Calculations with DSH in VASP are used to find out at which strain along [100] under uniaxial stress the minimum direct gap of PbTiO3 (P4mm) equals 4.27 eV, to within 0.02 eV. The crystal structures used here were relaxed beforehand with r2SCAN. Calculations are possible at -3.6, -2.4, -1.2 and 0 %. Settings in between these values are not covered.

At 0 %, the first calculation gives 4.30 eV. The first run used the setting at one end of the available range, and its result was too high. Only settings on one side of it remain, so the next run uses -1.2 %, which gives 4.21 eV. Since -1.2 % and 0 % are neighbours among the available settings and their results bracket 4.27 eV without either being within the tolerance, no setting satisfies the search. The best available is 0 %, at 4.30 eV. Linear interpolation gives about -0.4 % for the target.